This section describes a search for the strain along [001] under uniaxial stress at which the calculated mean nearest-neighbour distance of PbSe (rock salt) equals 3.0987 Å within 0.0008 Å. All runs used PET-OMat-S as implemented in UPET 0.3.1. Runs are available at 0, +1.5, +3 and +4.5 % and at no other settings.

Starting at 0 %, we obtain 3.1087 Å.

Since the first run was made at an extreme setting and the value obtained was too high, the remaining settings all lie on one side. Of these, +1.5 % is the next, and it gives 3.1040 Å.

The last two values, joined by a straight line, point to about +3.2 %. Since +3 % is the closest available setting, it was used next and gives 3.0986 Å.

As this falls within the tolerance, the search stops, having taken three runs in total.